Which of the crystals of space group Cm has the wanted band gap

We search among 12 crystals of space group Cm for one with a band gap of 3.046 eV within 0.100 eV, computing one candidate after the other with LDA in VASP.

Each candidate comes with a known mean atomic mass, listed below.

```
candidate      mean atomic mass (u)
Ge9Sn                         77.24
Cs2Zn2Sb2SeS5                 73.28
Pd3PtSi2Ge2                   89.47
Cs2Cd2Sb2SeS5                 81.12
Na4SiGeO6                     24.06
Si5Ge3                        44.79
Al3In3Sb5P                    88.77
Al2InN3                       35.13
SiSnPbC                       91.50
Cs2Hg2Sb2SeS5                 95.82
GaAlN2                        31.18
Mg3Al3Cd                      38.04
```

Earlier results on crystals of space group Cm guide the search. In that group, crystals whose mean atomic mass is higher mostly have a smaller band gap. A first calculation for Cs2Hg2Sb2SeS5 yields 1.060 eV. That is too low, so we take a crystal with a lower mean atomic mass: Si5Ge3, with 44.79 u. It gives 0.345 eV. The rule of thumb fails for Si5Ge3: its result moves away from the target. The mean atomic mass is not all that counts, and the search continues. Since the value is too low, we choose Na4SiGeO6, with a lower mean atomic mass of 24.06 u, and obtain 3.430 eV. A straight line through the last two results places the target at a mean atomic mass of about 26.64 u. Among the remaining candidates, GaAlN2 comes nearest, with 31.18 u, and gives 3.096 eV. This meets the target 3.046 eV, so this crystal is the one we look for. The search ends after four runs.